## Finding the pressure at which Fe2Co2N (P4/mmm) reaches a target density

To find the pressure that brings the density of Fe2Co2N (P4/mmm) to 8.022 g/cm³ (tolerance 0.020 g/cm³), we ran a series of PBE calculations in VASP. Within this study, runs can be made at 0, 2.5, 5, 7.5 and 10 GPa and at no other setting.

The first run, at 0 GPa, gives 7.669 g/cm³. At this stage the result was too low. It is known that pressure raises the density, so 5 GPa was chosen next, giving 7.849 g/cm³. Linear estimation from the last two results places the target near 9.8 GPa, so we ran 10 GPa, which yields 8.018 g/cm³. This lies within the tolerance, and the search for 8.022 g/cm³ ended after three runs.